Calculations with CHGNet 0.3.0 in the chgnet package seek the biaxial strain in the (001) plane at which the volume per atom of BaSrCa2Ti4O12 (I4/mmm) equals 12.383 Å³, within 0.020 Å³. The possible settings are 0, +1, +2 and +3 %. Values between them were not calculated.

At 0 %, the first result is 12.222 Å³. The result so far was too low. Since stretching a crystal usually gives it more volume, the next run used +2 %. It gave 12.545 Å³. A linear estimate from the last two runs puts the target near +1.0 %. The closest setting is +1 %, which gives 12.378 Å³. The result lies within the tolerance. No further runs were needed.